**Search over strain along [001] under uniaxial stress for a chosen band gap of Ru2Si3 (P-4c2)**

A band gap of 0.236 eV, within 0.010 eV, is targeted for Ru2Si3 (P-4c2) by varying the strain along [001] under uniaxial stress. All runs were made in VASP 6.6.1 with PBEsol. Runs can only be performed at the following settings: -4.5, -3, -1.5 and 0 %.

At -4.5 %, a value of 0.166 eV is obtained. A result that is too low at the edge of the range leaves only one direction open. Accordingly, -1.5 % was chosen next, giving 0.308 eV.

A straight line through the last two runs reaches the target at about -3.0 %. The nearest available setting is -3 %, which gives 0.240 eV. This falls within the tolerance, so the search is complete after three runs.